Finding the biaxial strain in the (001) plane that gives LuInAu2 (Heusler) the wanted in-plane stress

Goal: the biaxial strain in the (001) plane that brings the in-plane stress of LuInAu2 (Heusler) to -1.69 GPa, within 0.20 GPa. Each run is a calculation with SevenNet-l3i5 in SevenNet. The calculations can be set up at -3, -1.5, +1.5 and +3 %, and at no other settings.

The first run, at +3 %, gives 2.18 GPa. So far the result is too high. It is known that more stretching needs more tensile stress. That points to -1.5 % as the next setting, and it gives -1.00 GPa. Linearly, the last two runs point to about -2.5 %. The run at -3 %, as close as the settings allow, gives -1.81 GPa. The target of -1.69 GPa is now met within the tolerance, so the search ends after three runs.